Calculations with PBEsol in Quantum ESPRESSO 7.5 search 15 films that contain tin for an electron affinity of 5.6 eV, within 0.1 eV, one candidate at a time. The following table reports the mean nearest-neighbour distance of each candidate as known from earlier calculations.

```
candidate          crystal structure                     film  mean nearest-neighbour distance (Å)
PtSnS4(110)                     Imma                   10.2 Å                                 2.37
CdSnO3(0001)                     R-3                   10.0 Å                                 2.08
Ba2Sn(010)                      Pnma                   11.1 Å                                 3.42
MgSnO3(0001)                     R-3                    4.7 Å                                 1.94
TiSnO4(100)                   Pmn2_1                    6.2 Å                                 1.88
Sn4PbSe5(110)                 I4/mmm                   12.0 Å                                 2.80
SnSiO4(110)                   C222_1                    5.1 Å                                 1.70
MgSnS2(001)                        –  10 Å, Sn at the surface                                 2.58
CsRbSnF6(11-20)                 P3m1                    9.3 Å                                 2.18
Mg2Sn(111)              antifluorite                   15.6 Å                                 2.88
Ge2SnTe2Se(11-20)               P3m1                    6.3 Å                                 2.65
SrMoSnO6(11-20)                 P312                   10.7 Å                                 1.95
SnSO(001)                      P2_13                   11.5 Å                                 2.17
SnO2(101)                     rutile                   10.7 Å                                 2.03
SnSe(110)                  rock salt                   12.6 Å                                 2.80
```

Among films that contain tin, a larger mean nearest-neighbour distance mostly goes with a smaller electron affinity, as earlier results show. The search uses this to pick candidates.

A calculation for MgSnO3(0001), the first candidate, yields 2.5 eV. To raise the result, the next candidate is SnSiO4(110), whose mean nearest-neighbour distance of 1.70 Å is smaller. It gives 5.6 eV. This crystal fits the target of 5.6 eV, and the search concludes after two runs in total.